Let's find which biaxial strain in the (001) plane brings the volume per atom of PdPt (P4/mmm) to 15.65 Å³, within 0.01 Å³. The calculations use PBE in CP2K. Runs exist for -0.75, 0, +0.75 and +1.5 %. Those are the only settings we can pick from.

We start at -0.75 % and get 15.43 Å³. The current value is too low. It is known that stretching a crystal usually gives it more volume. Following that, the next setting is 0 %, with a result of 15.51 Å³. A linear estimate from the last two points puts the target near +1.31 %. So we go to +1.5 %, the closest available setting, and get 15.65 Å³. Since this is within the tolerance of the target value, there is no need for another run.